Which of these 9 crystals of space group I-42d reaches a band gap of 1.75 eV, to within 0.07 eV? To find out, we run LDA calculations in SIESTA, one crystal after another. We already have the mean atomic mass of all candidates. Here it is:

| candidate | mean atomic mass (u) |
|---|---|
| ZnSnSb2 | 107 |
| CdSnAs2 | 95 |
| InAlN2 | 42 |
| AlAuS2 | 72 |
| NaGaSe2 | 63 |
| NaBO2 | 16 |
| Ga2SbP | 73 |
| Ga2BiP | 95 |
| ScCuSe2 | 67 |

In earlier results for crystals of space group I-42d, the band gap was mostly smaller where the mean atomic mass was higher. We use that to pick the next candidate.

The first candidate is AlAuS2, and its band gap comes out at 1.05 eV. Too low, so we pick a candidate with a lower mean atomic mass. NaGaSe2 has 63 u and gives 1.68 eV. This crystal meets the target within the tolerance. The search took two runs in total.